Finding the biaxial strain in the (001) plane that gives Mn2FeNi (P2/m) its wanted volume per atom

For Mn2FeNi (P2/m), we search for the biaxial strain in the (001) plane that brings the volume per atom to 11.72 Å³, within 0.02 Å³. Each run uses MEAM in LAMMPS. Only the settings -1.6, -0.8, 0 and +0.8 % are available for a run, and the search stays within them.

The first run, at 0 %, gives 11.94 Å³.
So far the value is too high. We know that stretching a crystal usually gives it more volume. This points to -1.6 % as the next setting, and it yields 11.72 Å³.
With this value inside the tolerance, no further run is needed.